# Target Drude plasma energy of Al2Cu (I4/mcm): determination of the required strain along [001] under uniaxial stress

For Al2Cu (I4/mcm), the strain along [001] under uniaxial stress giving a Drude plasma energy of 8.58 eV within 0.01 eV is located with PBEsol calculations in the unnamed code. Results can be obtained at -1.2, 0, +1.2 and +2.4 % and at no intermediate or additional settings.

At 0 %, a value of 8.70 eV is obtained.

Since the result is too high and one run does not show the direction, -1.2 % is tried next. The result is 8.58 eV.

The target of 8.58 eV is thus met within the tolerance, and the search is concluded after two runs.